## Search over share of Ge replaced by C for a target mean nearest-neighbour distance of Si4Ge3Sn (P3m1)

Which share of Ge replaced by C gives Si4Ge3Sn (P3m1) a mean nearest-neighbour distance of 2.45 Å within 0.02 Å? Calculations with GFN1-xTB in tblite answer this. The accessible settings are limited to 0, 33.3, 66.7 and 100 %.

At 100 %, the first calculation yields 1.97 Å.

Since the first run, at the extreme setting, came out too low, the search can only move in one direction. 33.3 % comes next and gives 2.32 Å.

By a linear estimate, the target lies at about 9 %. The next run uses 0 %, the nearest available, and gives 2.46 Å.

The tolerance is met, and the search concludes.